Here we have 12 films with (110) faces, and we look for one with a surface energy of 1.26 J/m², within 0.05 J/m². The surface energy is calculated for one candidate at a time with HSE06 in the unnamed code. The table below lists the mean nearest-neighbour distance for each candidate, taken from earlier calculations.

| candidate | crystal structure | film | mean nearest-neighbour distance (Å) |
|---|---|---|---|
| MgHgTe2(110) | I-42d | 6.8 Å | 2.7567 |
| Mg2V2O7(110) | C2/m | 5.0 Å | 1.7493 |
| ScTaO4(110) | P2/c | 11.0 Å | 1.9043 |
| Cs4TlCl5(110) | I4 | 7.6 Å | 3.3021 |
| MgVO3(110) | Cmcm | 4.7 Å | 1.7289 |
| HfO2(110) | P2_1/c | 3.6 Å | 1.9802 |
| AlWO4(110) | C2/m | 4.8 Å | 1.8234 |
| Ca2Ge3O8(110) | C2/m | 15.4 Å | 1.8870 |
| NiMoO4(110) | Cmcm | 9.4 Å | 1.7888 |
| TiO2(110) | Pbcn | 10.5 Å | 1.8387 |
| HfCu2Se3(110) | C2/m | 7.5 Å | 2.3927 |
| Bi2SeO6(110) | Ccce | 8.0 Å | 1.8731 |

For films with (110) faces, a larger mean nearest-neighbour distance mostly goes with a lower surface energy, as earlier results show. That helps us decide which candidate to try. The first candidate is HfCu2Se3(110), which gives 0.44 J/m². To bring the value up, we go to a crystal with a smaller mean nearest-neighbour distance: Mg2V2O7(110), at 1.7493 Å. This gives 0.50 J/m². The value is below the target. We move to a smaller mean nearest-neighbour distance and pick MgVO3(110), with 1.7289 Å, which gives 1.28 J/m². This is the one we were after, with the target of 1.26 J/m² met, and the search ends after three runs.